Which of 12 crystals of four elements has a transverse speed of sound of 1.79 km/s, to within 0.07 km/s? The transverse speed of sound is calculated for one candidate after another with PET-OMat-S in UPET.

The mean atomic mass is already known for each candidate and is listed below.

```
candidate    structure  mean atomic mass (u)
Sr6AlGaN6          P-6                 50.46
AlCoNiPt          Pmm2                 84.92
Hf2Nb2VN5       I4/mmm                 66.38
ZnGaInTe4          I-4                108.62
ZrTi3Co4Sb4      P-43m                 79.80
CsYZr2O6        P4/mmm                 50.03
NaLaW2Se8          I-4                 96.78
HfV2WO8             P2                 49.35
MgZnCd2S4           Pm                 55.34
La2ScFeO6           Pm                 47.46
CuAg3P4Se4          Pm                 68.91
ScAl3Ga4S12         R3                 39.48
```

For crystals of four elements, earlier results indicate that transverse speed of sound mostly falls where mean atomic mass is higher. The search uses this to pick candidates.

The search begins with Sr6AlGaN6, which gives 2.90 km/s. Since the result is too high, AlCoNiPt is chosen next for its higher mean atomic mass of 84.92 u, and it gives 2.56 km/s. Too high. Next is ZnGaInTe4, whose mean atomic mass of 108.62 u is higher, with a result of 1.73 km/s. This crystal is the one that was looked for, and the search ends here.